The task is to find, among 12 crystals that contain gallium, one whose band gap equals 2.5 eV to within 0.1 eV. Candidates are calculated one after another with WC, using SIESTA. All structures entered the calculations already relaxed, the relaxation having been done with PBEsol. The candidates are listed below together with their mean atomic mass, which is known beforehand.

| candidate | structure | mean atomic mass (u) |
|---|---|---|
| AlGaCu2O4 | P-3m1 | 36.0 |
| AlGa3O6 | Cm | 33.2 |
| AlGaAsN | P3m1 | 46.4 |
| MgGaInO4 | R3m | 39.0 |
| AlGa4B3As4N4 | P3m1 | 43.4 |
| CaGa2As2 | P2_1/c | 65.9 |
| GaInSb2 | R3m | 107.0 |
| Mn3Ga | Pm-3n | 58.6 |
| GaAl3N4 | Pm | 25.8 |
| BaLiGaP2 | I-4m2 | 55.2 |
| Al2Ga2SbAs3 | Fmm2 | 67.5 |
| Sc2GaN3 | I4/mmm | 33.6 |

For crystals that contain gallium, earlier work suggests a general tendency: where the mean atomic mass is higher, the band gap is mostly smaller. The search makes use of this.

Beginning with Mn3Ga, the band gap is found to be 0.0 eV.

The result falls short of the target, and the search turns to a lower mean atomic mass. The choice is GaAl3N4, at 25.8 u, which yields 3.6 eV.

Linear estimation gives a mean atomic mass of about 35.8 u for the target. Among the candidates left, AlGaCu2O4 lies nearest at 36.0 u, and its result is 1.4 eV.

A linear estimate from the last two results gives a mean atomic mass of about 30.9 u. AlGa3O6 is nearest among those left. Its mean atomic mass is 33.2 u, and it gives 2.6 eV.

That matches the target of 2.5 eV, so this crystal is the one being looked for.